At what pressure does the volume per atom of ScAl2InO6 (P-3m1) reach 10.54 Å³, to within 0.03 Å³? We answer this with calculations using PBEsol in VASP. Only the settings 0, 3, 6 and 9 GPa are open to calculation, and no values in between can be tried.

At 6 GPa, the starting point, the result is 10.34 Å³.

So far the value is too low. Physics gives a clear hint here: pressure lowers the volume per atom. Following that hint, we move to 3 GPa and obtain 10.48 Å³.

The result has moved towards the target without reaching it, so we go further, to 0 GPa, and find 10.64 Å³.

Between 0 GPa and 3 GPa the result passes 10.54 Å³, but there is no setting in between to try, and neither end lies close enough. We report 3 GPa as the closest, with 10.48 Å³. A linear estimate places the target near 1.9 GPa.